The mean nearest-neighbour distance of KMgF3 (cubic perovskite) as the strain along [110] under uniaxial stress is varied

In this exercise we ask at which strain along [110] under uniaxial stress the mean nearest-neighbour distance of KMgF3 (cubic perovskite) reaches 2.1950 Å, within 0.0002 Å. We answer the question with PET-OMat-S calculations in UPET 0.3.1. For this task, the runs have been set up at -1.5, 0, +1.5 and +3 % and at no other settings.

As a starting point we take 0 %, and the result is 2.1942 Å.

Since the value is too low and stretching a crystal usually moves its atoms apart, there is no need to test settings on the other side. The next run, at +3 %, produces 2.1949 Å. This meets the target of 2.1950 Å within the tolerance, and the search is complete.